I go through 11 crystals of space group P-6m2 one by one, calculating the formation energy with SevenNet-0+D3(BJ) in SevenNet 0.13.0, until one is within 0.0700 eV/atom of -0.3268 eV/atom.

Table of volume per atom for the candidates, taken from earlier calculations:

```
candidate   volume per atom (Å³)
CdAgHCO3                   12.55
AlGaIn2S6                  20.85
Y2Te2O                     27.03
Ga2TeSe                    27.14
AlGaIn2O6                  11.42
ScNbAs2                    18.57
Al2GaInO6                  10.99
Sc2GaInO6                  12.17
GaInTe2                    32.44
GaInTeSe                   29.46
AlGaIn2Se6                 24.47
```

Among crystals of space group P-6m2, a larger volume per atom has mostly gone with a higher formation energy in earlier results, so I let the volume per atom guide my choice. Run 1 is AlGaIn2S6, giving -0.7456 eV/atom. Below target, so I go to AlGaIn2Se6, with a larger volume per atom of 24.47 Å³, and get -0.5133 eV/atom. The linear estimate from the last two results is a volume per atom of roughly 27.38 Å³. The closest remaining candidate is Ga2TeSe, at 27.14 Å³. Result: -0.4262 eV/atom. A straight line through the last two results puts the target at a volume per atom of about 30.19 Å³. Of the candidates left, GaInTeSe is nearest (29.46 Å³), and it gives -0.3645 eV/atom. It matches -0.3268 eV/atom within the tolerance, so this is the crystal I wanted.